### Matching a target formation energy within crystals that contain indium

Which of 12 crystals that contain indium has a formation energy of −0.5906 eV/atom within 0.0400 eV/atom? The formation energy is calculated with vdW-DF-cx in SIESTA, one candidate at a time. Known values of mean atomic mass for the candidates are given below.

| candidate | structure | mean atomic mass (u) |
|---|---|---|
| GaInAs2 | R-3m | 83.60 |
| InSe | R3m | 96.90 |
| Mn3InAuO8 | Cm | 46.51 |
| InBiSO2 | I4mm | 77.57 |
| InB2N3 | Cm | 29.74 |
| GaIn3Se3S | P3m1 | 85.39 |
| MgIn2GeN4 | I-4 | 47.83 |
| InSe | zinc blende | 96.90 |
| InAuSe2 | R3m | 117.43 |
| InSiTe3 | P-31m | 105.14 |
| InAg9AuBi | Pm | 124.30 |
| Al2In | Cmcm | 56.26 |

Since earlier results for crystals that contain indium show that a higher mean atomic mass mostly goes with a higher formation energy, the choice follows this trend.

First, InAg9AuBi is calculated, giving 0.0054 eV/atom.

Being too high, the result calls for a lower mean atomic mass. GaIn3Se3S, with 85.39 u, gives −0.5549 eV/atom.

It is thus the crystal sought, identified after two runs.